### The biaxial strain in the (001) plane at which InBP2 (P-4m2) reaches a chosen density

The question is which biaxial strain in the (001) plane gives InBP2 (P-4m2) a density of 4.335 g/cm³, to within 0.010 g/cm³, and it is answered by PET-OMAD-S calculations in UPET. Here the available settings are 0, +1.5, +3 and +4.5 %, and results exist for no others.

The first run, at 0 %, gives 4.440 g/cm³.

We know that stretching a crystal usually lowers its density. With the value so far too high, this tells us to continue with +1.5 %, and that run yields 4.366 g/cm³.

The value moved the right way but not far enough. A run further on, at +3 %, gives 4.299 g/cm³.

Since no further setting lies between +1.5 % and +3 %, and neither of their results is within the tolerance of the target, no setting satisfies the condition. The closest is +1.5 %, which gives 4.366 g/cm³. Linear interpolation between the two results suggests that 4.335 g/cm³ would be met at about +2.2 %.